The aim is to find the share of Zn replaced by Mg at which Zn3HgSe2S2 (Amm2) has a lattice parameter b of 8.3408 Å, to within 0.0060 Å. Calculations were carried out with MACE-MPA-0 in MACE. The setting may take the values 0, 33.3, 66.7, 83.3 and 100 % and no others.

A first calculation at 66.7 % gives a value of 8.3242 Å. The value is too low. To establish which way to move, a further run is made at 33.3 %, with the result 8.1957 Å. Since the last change was in the wrong direction, 100 % is tried instead and yields 8.3648 Å. Fitting a straight line to the two most recent points suggests about 91 %. The closest setting that can be used is 83.3 %, where the result is 8.3404 Å. This value meets the target within the tolerance, and the search is therefore complete.